Among 10 films with (100) faces that contain oxygen, we seek one with an electron affinity of 2.084 eV within 0.200 eV. The calculations use LDA as implemented in VASP, one candidate at a time. We used structures relaxed previously with r2SCAN.

The table gives the band gap of the candidates, taken from earlier calculations.

| candidate | crystal structure | film | band gap (eV) |
|---|---|---|---|
| YOF(100) | P4/nmm | 9.5 Å | 3.69 |
| YClO(100) | P4/nmm | 9.7 Å | 4.18 |
| MgBi2O6(100) | P4_2/mnm | 4.9 Å | 0.76 |
| TiGeO4(100) | P-42_1m | 9.1 Å | 1.94 |
| ScTaO4(100) | I-4m2 | 5.9 Å | 2.17 |
| MgSb2O6(100) | P4_2/mnm | 7.1 Å | 1.83 |
| CaSO4(100) | Cmcm | 7.0 Å | 5.64 |
| CO2(100) | P4_12_12 | 6.0 Å | 4.67 |
| Sr2TiSnO6(100) | I4/m | 11.2 Å | 2.67 |
| SrCaTi2O6(100) | I-42m | 10.8 Å | 2.49 |

In earlier results for films with (100) faces that contain oxygen, a larger band gap usually accompanies a smaller electron affinity. Candidates are chosen with this in mind. We start with SrCaTi2O6(100), which gives 4.093 eV. The result is too high. We therefore pick a crystal with a larger band gap: YClO(100), at 4.18 eV. It gives 2.021 eV. This lies within the tolerance, so this crystal is the one looked for.